To find out at which pressure the change in volume per atom of YOs2ReSi2 (Cmmm) equals -2.591 % within 0.100 %, a series of PBE runs was made in GPAW. The available runs cover 1.5, 3, 4.5 and 6 GPa, and nothing in between or beyond.

A first calculation at 4.5 GPa comes out at -1.991 %. This is too high. A single run can't tell us which way to move, so the next run is at 6 GPa, giving -2.609 %. This is close enough to the target of -2.591 %, and the search ends after two runs. Between the runs, an interpolated estimate for exactly -2.591 % is about 5.96 GPa.